Screening crystals that contain magnesium by effective electron mass

Using PBE in CP2K, the effective electron mass was calculated for one candidate at a time, to find which of 11 crystals that contain magnesium reaches 0.29 mₑ, within 0.02 mₑ.

Below, each candidate is listed with its band gap as found in earlier calculations.

| candidate | band gap (eV) |
|---|---|
| MgZn5O6 (P-4m2) | 0.9 |
| MgHf2O5 (Cmcm) | 5.0 |
| Mg2ZrHfS6 (R3) | 1.7 |
| MgZnSi2P3N (P1) | 1.5 |
| MgCd2Se2S (P-3m1) | 0.4 |
| MgCd7Se8 (P3m1) | 0.6 |
| Mg6TeSe5 (P3m1) | 1.4 |
| MgSiO3 (C2/c) | 4.5 |
| MgGa2Se2S2 (C2) | 2.0 |
| MgZrAl2O6 (R32) | 3.8 |
| Mg3ZnTe4 (P-43m) | 1.8 |

Earlier results for crystals that contain magnesium show that those with a larger band gap mostly have a larger effective electron mass. This guides the choice of the next candidate.

The search begins with MgZn5O6, which gives 0.17 mₑ.

The result lies below the target. We therefore moved to a larger band gap and tried MgZnSi2P3N (1.5 eV), which gives 0.29 mₑ.

The search is finished: this is the crystal that was sought, found after two runs.